The question is which of the 9 crystals that contain aluminium reaches an effective electron mass of 0.06 mₑ within 0.01 mₑ. Each candidate gets its own calculation with PBEsol+D3(BJ) in GPAW 26.7.0. Earlier calculations provide the minimum direct gap of every candidate. The table shows them.

| candidate | structure | minimum direct gap (eV) |
|---|---|---|
| KAlSi | half-Heusler | 0.61 |
| LiAlC | half-Heusler | 3.39 |
| AlGa2As3 | Imm2 | 1.06 |
| ZnAlAsSe | R3m | 1.45 |
| Al3AsP2 | P3m1 | 2.38 |
| AlN | wurtzite | 4.20 |
| AlGa2P3 | P3m1 | 1.97 |
| AlTlAsP | R3m | 0.33 |
| AlInCu2O4 | P2/m | 1.22 |

For crystals that contain aluminium, earlier results link minimum direct gap and effective electron mass. A larger minimum direct gap usually comes with a larger effective electron mass. The next candidate is chosen on this basis.

LiAlC goes first and gives 0.26 mₑ. This is above the target. A candidate with a smaller minimum direct gap is needed, and AlGa2P3 (1.97 eV) is chosen. It gives 0.35 mₑ. This is a step away from the target, contrary to the rule of thumb. The minimum direct gap of AlGa2P3 did not predict it well. The search continues. To lower the result, AlTlAsP is tried, with a smaller minimum direct gap of 0.33 eV. It gives 0.04 mₑ. The linear estimate from the last two results is a minimum direct gap of about 0.44 eV. Among the remaining candidates, KAlSi is nearest, with 0.61 eV. The result is 0.05 mₑ. This is the crystal that was sought. The search ends.